## A screen of crystals that contain aluminium by effective electron mass

Among 12 crystals that contain aluminium, the search looks for one with an effective electron mass of 0.06 mₑ (within 0.01 mₑ). Each candidate is calculated separately with PBEsol in VASP. Earlier calculations give the minimum direct gap for every candidate, as shown in the following table.

| candidate | minimum direct gap (eV) |
|---|---|
| Sc2AlGaCd2O8 (Pm) | 2.0 |
| LaMgAlO4 (I4mm) | 2.7 |
| NaLiAl2Se4 (C222_1) | 2.5 |
| YAl2In2N5 (I-4m2) | 1.0 |
| LuMgAlO4 (I4mm) | 1.9 |
| Al3Ga4SbAs6 (I-4m2) | 0.7 |
| InAlN2 (C2) | 1.0 |
| AlInO3 (Imma) | 1.9 |
| Al3GaSb3P (Cm) | 0.4 |
| AlGa2In2N5 (R3m) | 0.5 |
| Al4SbAs3 (Pmm2) | 0.8 |
| AlBiO3 (R-3c) | 2.7 |

Among crystals that contain aluminium, earlier results suggest that a larger minimum direct gap mostly goes with a larger effective electron mass. The search uses this to choose the next candidate.

LaMgAlO4 is calculated first, with a result of 0.35 mₑ. That is above the target. The next candidate therefore has a smaller minimum direct gap: Al3Ga4SbAs6, at 0.7 eV, which gives 0.06 mₑ. With this result the search is complete. It took two runs in total.